Goal: an effective hole mass of 1.474 mₑ, within 0.050 mₑ. Candidates: 8 crystals that contain lead. Method: PBE+rVV10L in VASP 6.6.1, one candidate per run. Geometry: relaxed with PBEsol before the calculations shown here.

We already know the minimum direct gap of every candidate from earlier calculations. Here they are.

```
candidate  structure  minimum direct gap (eV)
CdPbSeS          R3m                     1.55
Ti2SnPbO6     P4/mmm                     1.01
PbTe2O5       P2_1/c                     2.66
ScNbPb2O6      Fm-3m                     2.57
PbS2O5        P2_1/c                     3.70
LaNbPb2O6      Fm-3m                     1.62
Pb2SeS          P3m1                     1.10
PbSe2O5       P2_1/c                     3.07
```

We use a trend from earlier results. In crystals that contain lead, the effective hole mass is mostly larger when the minimum direct gap is larger.

First candidate: ScNbPb2O6. Result: 0.455 mₑ. Since the result is too low, we choose a crystal with a larger minimum direct gap. This is PbSe2O5, at 3.07 eV. Its result is 1.482 mₑ. So this is the crystal we were looking for.